Which of 13 films with (11-20) faces has an ionisation energy of 4.774 eV, within 0.100 eV? The ionisation energy is calculated with PBE+D3(BJ) in VASP, one candidate at a time. The crystal structures were relaxed beforehand with PBE, a different method from the one used for the values here.

Previous calculations provide the band gap of each candidate. They are listed in the table below.

| candidate | crystal structure | film | band gap (eV) |
|---|---|---|---|
| MgZn2O3(11-20) | P3m1 | 6.5 Å | 1.811 |
| ZnHgSeS(11-20) | P3m1 | 6.2 Å | 1.600 |
| InBP2(11-20) | P3m1 | 7.3 Å | 0.605 |
| AlGa2As3(11-20) | P3m1 | 8.1 Å | 1.106 |
| ZnHgTeSe(11-20) | R3m | 8.8 Å | 1.046 |
| ZnAlInO4(11-20) | R3m | 8.2 Å | 1.635 |
| GaInSb2(11-20) | R3m | 11.4 Å | 0.456 |
| RbLaO2(11-20) | R-3m | 7.5 Å | 2.074 |
| Cs2O(11-20) | R-3m | 10.7 Å | 0.549 |
| CaAl2SiPb(11-20) | P3m1 | 8.7 Å | 0.197 |
| Cs2GaAgCl6(11-20) | P-3m1 | 14.8 Å | 2.289 |
| AlInSbP(11-20) | P3m1 | 8.5 Å | 0.935 |
| AlBAs2(11-20) | R3m | 9.3 Å | 0.429 |

Within films with (11-20) faces, the ionisation energy has mostly been higher where the band gap is larger, according to earlier results. This rule, limited to films with (11-20) faces, steers the choice of candidates. The first candidate is MgZn2O3(11-20), with an ionisation energy of 5.709 eV. The value is too high. A smaller band gap should help, so AlGa2As3(11-20) (1.106 eV) is next. Its result is 5.096 eV. A linear estimate through the last two results gives a band gap of about 0.736 eV. Next is InBP2(11-20), with 0.605 eV, the closest among the remaining candidates. The result is 4.841 eV. This crystal meets the target of 4.774 eV, and the search stops after three runs.